The task is to find, among 9 crystals of space group P4_2/mmc, a crystal with a density of 2.14 g/cm³ within 0.20 g/cm³. We calculate one candidate after another with PBE, using the unnamed code.

Each candidate comes with a known mean atomic mass, listed in the table below.

```json
[
  {"candidate": "I", "mean atomic mass (u)": 126.90},
  {"candidate": "HfBr3F", "mean atomic mass (u)": 87.44},
  {"candidate": "As", "mean atomic mass (u)": 74.92},
  {"candidate": "PtS2", "mean atomic mass (u)": 86.40},
  {"candidate": "Al2Si", "mean atomic mass (u)": 27.35},
  {"candidate": "SnTe", "mean atomic mass (u)": 123.16},
  {"candidate": "WGe", "mean atomic mass (u)": 128.24},
  {"candidate": "Ca2ScC", "mean atomic mass (u)": 34.28},
  {"candidate": "Si2Se", "mean atomic mass (u)": 45.05}
]
```

To choose the next candidate, I rely on earlier results for crystals of space group P4_2/mmc: those with a higher mean atomic mass mostly have a higher density.

Our first calculation treats SnTe and gives a density of 4.71 g/cm³. This is above the target, so we pick a crystal with a lower mean atomic mass next: As, with a mean atomic mass of 74.92 u. It gives 2.53 g/cm³. With the result above the target, we turn to a lower mean atomic mass. The candidate Si2Se has a mean atomic mass of 45.05 u and gives 2.23 g/cm³. That is close enough to 2.14 g/cm³, and the search ends with this crystal.